This section looks for one among 12 crystals that contain calcium with an elastic constant C13 of 67.87 GPa, within 3.00 GPa. Candidates are calculated one at a time with rigid-ion Morse in LAMMPS. The following table collects known values. It lists the mean nearest-neighbour distance of each candidate, as found in earlier calculations.

| candidate | mean nearest-neighbour distance (Å) |
|---|---|
| Sr2CaO3 (P-3m1) | 2.491 |
| CaZn3O4 (R-3m) | 2.141 |
| BaCaZr2O6 (P4/mmm) | 2.244 |
| Ca2ZrSnO6 (P4/mmm) | 2.189 |
| CaSc2ZrO6 (R3) | 2.104 |
| SrCaGe2O6 (P4/mmm) | 2.041 |
| CaZnSn2O6 (R3) | 2.051 |
| Ca2TiSnO6 (P4/mmm) | 2.098 |
| CaTi2ZnO6 (P4/mmm) | 2.073 |
| CaZn2O3 (P3m1) | 1.995 |
| Ca2TiSiO6 (P4/mmm) | 1.993 |
| CaZn2O3 (I4/mmm) | 2.081 |

Among crystals that contain calcium, the mean nearest-neighbour distance and the elastic constant C13 mostly move in opposite directions. So a larger mean nearest-neighbour distance points to a lower elastic constant C13. This guides the next choice.

1. The first candidate is CaZn2O3 (P3m1). Its elastic constant C13 comes out as 80.54 GPa.
2. This lies above the target. A crystal with a larger mean nearest-neighbour distance is tried next: CaZnSn2O6, at 2.051 Å. The result is 72.18 GPa.
3. A straight line through the last two results puts the target at a mean nearest-neighbour distance of about 2.080 Å. Of the candidates left, CaZn2O3 (I4/mmm) comes nearest, at 2.081 Å. It gives 80.91 GPa.
4. For CaZn2O3 (I4/mmm), the value moved away from the target, against the rule. The mean nearest-neighbour distance alone does not decide the result. The search continues. Since the result is above the target, a crystal with a larger mean nearest-neighbour distance is chosen next. This is CaSc2ZrO6, whose mean nearest-neighbour distance is 2.104 Å, and its result is 122.09 GPa.
5. The result for CaSc2ZrO6 goes the wrong way. The mean nearest-neighbour distance is therefore not the only factor. The search continues. Since the result is above the target, the next candidate was BaCaZr2O6, with a larger mean nearest-neighbour distance of 2.244 Å. This gave 72.55 GPa.
6. The value is too high. So the search moves to a larger mean nearest-neighbour distance. The next candidate is Sr2CaO3 (2.491 Å), which gives 66.02 GPa.

That matches the target. No further crystal needs to be checked.